Target: a volume per atom of 15.38 Å³, with a tolerance of 0.30 Å³, from a pool of 12 crystals of three elements. We calculate candidates one by one with SevenNet-0 in SevenNet.

We already have the mean atomic mass of each candidate, shown below.

```
candidate  structure  mean atomic mass (u)
Ni3Sn3Bi          Cm                 105.9
Ta6CN2          P312                 125.1
SrCuPt          Imma                 115.4
Co2NiPt         Pmmm                  92.9
ZrVN2         P4/mmm                  42.5
Mg2P2O7         C2/m                  20.2
TaAl2Ru        I-4m2                  84.0
ZnSn5O6        P-3m1                  62.9
CuSO4           Cmcm                  26.6
Lu2MgO4       I4/mmm                  62.6
Zn3HgTe4         R3m                 113.4
CdPdO2          Pmna                  62.7
```

Earlier results for crystals of three elements show that those with a higher mean atomic mass mostly have a larger volume per atom. We use this to choose the next candidate. Starting with CdPdO2, we get 14.62 Å³. The result falls short, so we pick ZnSn5O6, whose mean atomic mass is higher at 62.9 u. We get 15.37 Å³. So this crystal is the one we were looking for.